Search over biaxial strain in the (0001) plane for a target density in SrCaCd4Sb4 (P-3m1)

Calculations with PBEsol in VASP 6.6.1 were used to determine at which biaxial strain in the (0001) plane the density of SrCaCd4Sb4 (P-3m1) comes to 6.068 g/cm³, within 0.008 g/cm³. Runs are available at -1, -0.5, 0, +0.5 and +1 % and at no other settings, which means the setting in question can only be one of these.

A first calculation at 0 % yields 6.137 g/cm³. It is known that stretching a crystal usually lowers its density. With the current value too high, this pointed the search toward +1 %, and the run there gave 6.063 g/cm³. That is close enough to 6.068 g/cm³ to fall within the tolerance, and no further runs were needed.